Selecting from crystals that contain lutetium by density

Among 15 crystals that contain lutetium, which has a density of 8.368 g/cm³, within 0.200 g/cm³? To find out, we calculated the density of one candidate at a time with PET-MAD-S 1.6 in UPET 0.3.1. The following table gives the known mean atomic mass of each candidate.

```
candidate   structure  mean atomic mass (u)
Lu3InN4          C2/c                    87
LuH3O3           P6_3                    32
Lu6ZnSnC2      P4/mmm                   126
NaLuRhSb       P4_222                   106
LuSc2F9          Cmmm                    36
LuYO3           P-3m1                    62
LuIn2Bi2As      P-6m2                   150
LuScAs2O8       I-4m2                    41
BaLu2Ti         P-6m2                   134
LuYP4C4          P4/m                    44
Lu2AlAs3        P-6m2                   100
LuScTa2Se8         Cm                   101
Lu3YMg2            C2                   110
NaLuO2           R-3m                    57
LuAgSb4O12        P-1                    53
```

For crystals that contain lutetium, earlier results indicate that the density is mostly higher where the mean atomic mass is higher. The choice of candidates follows this trend.

Starting with LuYO3, we obtain a density of 7.904 g/cm³. This is too low, so the next candidate should have a higher mean atomic mass. We chose Lu2AlAs3, with a mean atomic mass of 100 u, which gives 7.630 g/cm³. The result for Lu2AlAs3 moved away from the target, against the rule of thumb, so the mean atomic mass is not all that matters here. The search continues nonetheless. Since the result is too low, we moved to a higher mean atomic mass and calculated NaLuRhSb (106 u), obtaining 8.378 g/cm³. The search is complete: this is the crystal being looked for.